**Search for the strain along [111] under uniaxial stress that gives LaAlO3 (cubic perovskite) a target mean nearest-neighbour distance**

The question is at which strain along [111] under uniaxial stress the mean nearest-neighbour distance of LaAlO3 (cubic perovskite) reaches 2.0489 Å, within 0.0010 Å. Calculations with PBEsol in VASP answer it. Runs are possible only at the following settings: -3, -1.5, 0, +1.5 and +3 %.

The first run is made at 0 %. It gives 2.0418 Å. The last result was too low. It follows from physics that stretching a crystal usually moves its atoms apart. The search accordingly proceeds to +1.5 %. The run gives 2.0450 Å. A linear estimate from the last two runs gives about +3.3 %. The closest setting available is +3 %. The run there gives 2.0486 Å. The tolerance is met. The search concludes with three runs in total.